At which biaxial strain in the (0001) plane does the maximum zone-centre phonon frequency without LO shift of Al2O3 (R-3c) reach 769.13 cm⁻¹, within 3.00 cm⁻¹? To answer this I ran calculations with PBEsol in VASP. Please keep in mind that the runs are restricted to -3, -2, -1 and 0 %.

A first run at 0 % gave a value of 734.17 cm⁻¹. -2 % was tried next, because the first run, made at the end of the range of settings, gave a value that was too low and left candidates on one side only. It gave 767.26 cm⁻¹. As this is within the tolerance, no further runs were needed. The search took two runs in total.